A crystal is sought among 8 crystals that contain nickel whose density lies within 0.200 g/cm³ of 4.882 g/cm³. The candidates are calculated in turn with PET-OMat-S, run in UPET 0.3.1. The mean atomic mass of each candidate is known beforehand. The values are:

\begin{tabular}{lr}
\hline
candidate & mean atomic mass (u) \\
\hline
NiPtMo (Imm2) & 116.57 \\
TiZnNiCu (P4mm) & 58.87 \\
Al4NiCu2Rh (Pmm2) & 49.58 \\
Hf3Co4Ni2Si6 (F222) & 70.47 \\
TiAl4CoNi2 (Pm) & 41.51 \\
NiSb (zinc blende) & 90.23 \\
TiAlNi6 (Pmm2) & 53.38 \\
NiIrSi (P6\_3/mmc) & 93.00 \\
\hline
\end{tabular}

The choice is guided by a trend seen in earlier results for crystals that contain nickel: where the mean atomic mass is higher, the density is mostly higher.

First, TiZnNiCu is calculated, with a density of 7.324 g/cm³. The result is above the target. The next candidate should have a lower mean atomic mass, and TiAl4CoNi2 (mean atomic mass 41.51 u) gives 4.853 g/cm³. With a result this close to 4.882 g/cm³, this crystal is the one looked for, and the search is complete.